Strain along [001] under uniaxial stress as a control of the volume per atom in W2Si3Ge (I4_1md)

Using MACE-MPA-0 in MACE 0.3.16, we search for the strain along [001] under uniaxial stress at which W2Si3Ge (I4_1md) has a volume per atom of 14.10 Å³, to within 0.01 Å³. Calculations are available only at -1, 0, +1 and +2 %.

At 0 %, the first calculation yields 13.92 Å³.

It is known that stretching a crystal usually gives it more volume. As the result was too low, the search moved to +1 % and obtained 14.00 Å³.

From the last two runs, a linear estimate puts the target at about +2.2 %. The closest available setting is +2 %, which gives 14.10 Å³.

This result lies within the tolerance, which ends the search after three runs.